Using PET-OMAD-S in UPET, candidates from 13 crystals of space group I-4m2 are calculated one after the other until one has a minimum optical phonon frequency within 4.00 cm⁻¹ of 52.17 cm⁻¹.

Earlier calculations already give the bulk modulus of every candidate, listed below.

\begin{tabular}{lr}
\hline
candidate & bulk modulus (GPa) \\
\hline
Si9C & 101.24 \\
GaIn2As3 & 56.09 \\
NbAl2Ru & 167.33 \\
Ge3Pb5C2 & 52.90 \\
AlIn2P3 & 70.94 \\
GaIn2N3 & 144.35 \\
GaIn2P3 & 69.01 \\
AlIn4As5 & 54.95 \\
Ga3AsN2 & 123.10 \\
GaIn2Sb3 & 44.17 \\
GaIn2SbAs2 & 49.47 \\
HfMoN & 216.59 \\
AlIn2AsP2 & 66.34 \\
\hline
\end{tabular}

Previous data on crystals of space group I-4m2 link a higher bulk modulus to a higher minimum optical phonon frequency in most cases, and that steers which candidate comes next. First candidate: Ga3AsN2, with a minimum optical phonon frequency of 97.50 cm⁻¹. Above target, so the next pick is GaIn2As3, whose bulk modulus, 56.09 GPa, is lower. Result: 50.33 cm⁻¹. Close enough to 52.17 cm⁻¹. This crystal is the one, found after two runs.